This exercise looks for a minimum direct gap of 0.8 eV, within 0.1 eV, among 8 crystals that contain nitrogen. Candidates are run one after the other with AM05 in ABINIT 10.8.3. Structure relaxation was done separately, with r2SCAN, before these runs. The following table gives the known mean atomic mass for each candidate.

| candidate | mean atomic mass (u) |
|---|---|
| ZnGeN2 (R-3m) | 42 |
| Al3InN4 (Cm) | 31 |
| ZnSnN2 (R-3m) | 53 |
| Ba2NCl (R-3m) | 81 |
| AlBN2 (Pmc2_1) | 16 |
| InAlN2 (Pmc2_1) | 42 |
| Sc3Al2GaN6 (Cm) | 29 |
| ZnSiN2 (R-3m) | 30 |

Within crystals that contain nitrogen, earlier results show that the minimum direct gap is mostly smaller when the mean atomic mass is higher. Candidates are chosen with this in mind.

For Sc3Al2GaN6, the first candidate, the calculation gives 2.7 eV. This is too high, so the next candidate has a higher mean atomic mass: ZnGeN2, with 42 u. It gives 1.1 eV. Since the value is above the target, the next choice is ZnSnN2, whose mean atomic mass is higher at 53 u. The result is 0.8 eV. The result matches the target of 0.8 eV, so this is the crystal sought. The search ends after three runs.